### Selecting from crystals of space group P4/mmm that contain oxygen by Young's modulus

We seek, among 10 crystals of space group P4/mmm that contain oxygen, a crystal with a Young's modulus of 179 GPa. A deviation of 5 GPa is accepted. Each candidate is calculated separately with PBE, using VASP.

The formation energy of each candidate is known from earlier calculations. The values are listed below.

```
candidate,formation energy (eV/atom)
Ba2SnPbO6,-1.912
Sr2ZrSnO6,-2.736
CaTiTeO2,-1.934
Zr2SnPbO6,-2.402
SrCaSn2O6,-2.122
Na6IBrO2,-1.359
Sr2ScNbO6,-3.086
Ba2HfPbO6,-2.516
LiAgO,-0.930
LaAl2BiO6,-2.667
```

For crystals of space group P4/mmm that contain oxygen, earlier results indicate that the formation energy and the Young's modulus tend to move in opposite directions. This informs which candidate to try. The search starts with LiAgO, which gives 88 GPa. The result lies below the target. We therefore turn to a crystal with a lower formation energy: Ba2SnPbO6, at -1.912 eV/atom. Its value is 178 GPa. This crystal meets the requirement, and the search ends.